The task here is to find the biaxial strain in the (0001) plane at which NaTaN2 (R-3m) has a band gap of 1.44 eV, allowing 0.01 eV either way. The calculations use PBEsol in VASP. For this question, I am limited to 0, +1.5, +3 and +4.5 %.

At 0 % the calculation gives 1.23 eV. Since I began at an extreme setting and the value was too low, every remaining candidate lies on one side of it. I therefore move to +3 % and obtain 1.41 eV. The direction was right and the step too small. At +4.5 %, further on, the value is 1.46 eV. The search ends without a match. +3 % and +4.5 % are neighbouring settings whose results bracket 1.44 eV, yet both miss the tolerance. I report +4.5 % as the closest, at 1.46 eV, and a linear interpolation puts the target near +3.9 %.